# Biaxial strain in the (001) plane needed to reach a target volume per atom for SrCaTi2O6 (P4mm)

Sought here is the biaxial strain in the (001) plane that gives SrCaTi2O6 (P4mm) a volume per atom of 12.402 Å³ within 0.020 Å³. The values come from MACE-MPA-0 in MACE. At settings other than 0, +1.2, +2.4 and +3.6 %, no runs can be done.

A first calculation at +1.2 % returns 12.266 Å³. It is known that stretching a crystal usually gives it more volume. With the current value too low, that points to +3.6 %, and the run there gives 12.556 Å³. Following a straight line through the last two runs leads to about +2.3 %. At +2.4 %, nearest to that, the result is 12.394 Å³. This falls within the tolerance, so the search for 12.402 Å³ ends with three runs.